The biaxial strain in the (100) plane at which the in-plane stress of LiFeS2O8 (C2/m) comes to -0.62 GPa, within 0.10 GPa, is sought. Calculations were performed with SevenNet-l3i5 in SevenNet. No settings other than -1.5, -0.75, +0.75 and +1.5 % were considered in the calculations.

At -1.5 %, the first run yields -1.40 GPa. The next run used +0.75 %, which gave 0.59 GPa. This setting was chosen on the side indicated by physics, since more stretching needs more tensile stress and the preceding value was too low. By a linear estimate from the last two runs, the target lies at about -0.62 %. The run is made at the nearest available setting, -0.75 %, and gives -0.66 GPa. The target of -0.62 GPa is met at -0.75 %, with -0.66 GPa, after three runs.